Calculations with PET-OMat-S in UPET 0.3.1 were run for AlInSbP (Pmm2) to find the pressure giving a mean nearest-neighbour distance of 2.7529 Å, within 0.0010 Å. Runs could be carried out only at 0, 0.5, 1, 1.5 and 2 GPa.

A first run was made at 0 GPa. It gave 2.7586 Å.

The value at that point was too high. Since pressure usually brings the atoms closer together, the next run used 1 GPa, which gave 2.7460 Å.

A straight line through the last two runs reached the target at about 0.45 GPa. The nearest available setting was 0.5 GPa, which gave 2.7523 Å.

The value fell within the tolerance around the target of 2.7529 Å, which ended the search.